### Comparing crystals of space group P3m1 that contain nitrogen against a target elastic constant C33

The aim is to find, among 9 crystals of space group P3m1 that contain nitrogen, a crystal with an elastic constant C33 of 676.20 GPa within 20.00 GPa. Candidates are calculated one after another with PBEsol in VASP.

Earlier calculations give the formation energy for every candidate, as shown in the table.

\begin{tabular}{lr}
\hline
candidate & formation energy (eV/atom) \\
\hline
V2WCN2 & -0.91 \\
NbMoN & -0.61 \\
ZnSiN2 & -0.61 \\
GaIn2N3 & -0.15 \\
HfNbV2N4 & -1.37 \\
AlSb2P2N & 0.20 \\
Al3AsPN & -0.50 \\
HfTi2CN2 & -1.62 \\
AlIn2N3 & -0.42 \\
\hline
\end{tabular}

Among crystals of space group P3m1 that contain nitrogen, a higher formation energy mostly goes with a lower elastic constant C33, according to earlier results. The search uses this to choose the next candidate.

The search begins with AlSb2P2N. Its elastic constant C33 is 92.01 GPa.

Too low. A lower formation energy should help, so HfNbV2N4 (−1.37 eV/atom) comes next and yields 663.69 GPa.

This is the crystal that was sought, and no further candidates need to be checked.